## Adjusting strain along [11-20] under uniaxial stress to reach a specified volume per atom in Ag5SnPbO6 (P312)

The aim is to find the strain along [11-20] under uniaxial stress at which Ag5SnPbO6 (P312) has a volume per atom of 14.602 Å³, within 0.008 Å³. Each run is an r2SCAN calculation in the unnamed code. Runs are possible at -2.25, -1.5, -0.75 and 0 % only.

Run 1, at 0 %: 14.690 Å³. Because stretching a crystal usually gives it more volume, a value that is too high calls for a move toward −1.5 %. That run gives 14.621 Å³. A straight line through the last two runs reaches the target at about −1.91 %. The nearest available setting is −2.25 %, which gives 14.580 Å³. Result: no setting within tolerance. Best available is −1.5 % at 14.621 Å³. The target of 14.602 Å³ falls between −2.25 % and −1.5 %, and a linear fit between them gives about −1.85 %.